Calculations with r2SCAN in VASP serve to determine the biaxial strain in the (10-10) plane at which CdTe (wurtzite) reaches an in-plane stress of 1.01 GPa, within 0.10 GPa. Calculations can be carried out only at the following settings: -1.6, -0.8, +0.8 and +1.6 %.

The search starts at -0.8 %, which gives -0.49 GPa. At this stage the value is too low. Given that more stretching needs more tensile stress, +0.8 % is the setting to try next, and it gives 0.49 GPa.

Drawing a straight line through the last two results points to about +1.65 %. At +1.6 %, the nearest setting available, the result is 0.97 GPa. Here the result falls within the tolerance, which concludes the search.